Our candidates are 12 crystals of space group R3m. The goal is an elastic constant C11 of 156.87 GPa, within 7.00 GPa. Each calculation uses PET-OMAD-S in UPET and covers one crystal.

We already know the mean nearest-neighbour distance of each candidate from earlier calculations:

| candidate | mean nearest-neighbour distance (Å) |
|---|---|
| Zr2Hf2Ti3N7 | 2.18 |
| Si5Pb3 | 2.49 |
| Al2Ga5As4P3 | 2.40 |
| GaHgSbTe | 2.68 |
| MgZn4Te5 | 2.64 |
| ZrHfC | 2.26 |
| BeCdSeS | 2.23 |
| Al2SbAs | 2.52 |
| Zn2TeS | 2.40 |
| In5Sb4P | 2.73 |
| Ga3In2SbAs4 | 2.51 |
| Ge2SnPb2 | 2.70 |

Earlier results for crystals of space group R3m show that those with a larger mean nearest-neighbour distance mostly have a lower elastic constant C11. We use this to guide the choice.

First candidate: Ge2SnPb2. Its elastic constant C11 is 51.87 GPa. We are below the target. So we look for a smaller mean nearest-neighbour distance. Ga3In2SbAs4, at 2.51 Å, gives 95.62 GPa. Draw a straight line through the last two results. It reaches the target near a mean nearest-neighbour distance of 2.24 Å. The closest remaining candidate is BeCdSeS (2.23 Å), and it gives 96.81 GPa. This is too low, so we go to a crystal with a smaller mean nearest-neighbour distance. That is Zr2Hf2Ti3N7, with 2.18 Å. Its result is 429.92 GPa. So far the results point to a window. The wanted crystal should have its mean nearest-neighbour distance between 2.18 Å and 2.23 Å. That follows from the data and from the rule we searched by. But no untried candidate sits in that window, so the search closes empty. Closest so far: BeCdSeS, with 96.81 GPa.